**The density of crystals that contain germanium and the search for a target value**

The question is which of 12 crystals that contain germanium has a density within 0.090 g/cm³ of 3.460 g/cm³. Calculations with PBE+D3(BJ) in the unnamed code are made for one candidate after another.

Each candidate's mean atomic mass is already available. The values are given below.

| candidate | mean atomic mass (u) |
|---|---|
| Ge3SeS5 (P3m1) | 50.80 |
| Ga4GeTe8 (C2/m) | 105.56 |
| GeS2 (P4_2/nmc) | 45.58 |
| Ge2TeSeS2 (P3m1) | 69.33 |
| Ge5Se3S7 (P3m1) | 54.97 |
| Ge2SeS3 (P3m1) | 53.40 |
| GeS2 (Ibam) | 45.58 |
| GeSn2Se3S3 (P3m1) | 71.46 |
| GeSnSe2S2 (P2_1/m) | 68.90 |
| GePbF8 (C2/m) | 43.18 |
| SiGeS4 (Pbcm) | 38.16 |
| GeSnS4 (I4_1/a) | 53.26 |

For crystals that contain germanium, earlier results link mean atomic mass and density. Those with a higher mean atomic mass mostly have a higher density. This relation guides the choice.

1. The first candidate is GeSnS4. Its density comes out as 3.716 g/cm³.
2. The result is above the target. The next candidate, GeS2 (P4_2/nmc), has a lower mean atomic mass of 45.58 u and gives 3.446 g/cm³.

The target was 3.460 g/cm³, and this result lies within the tolerance. This crystal is therefore the one that was sought.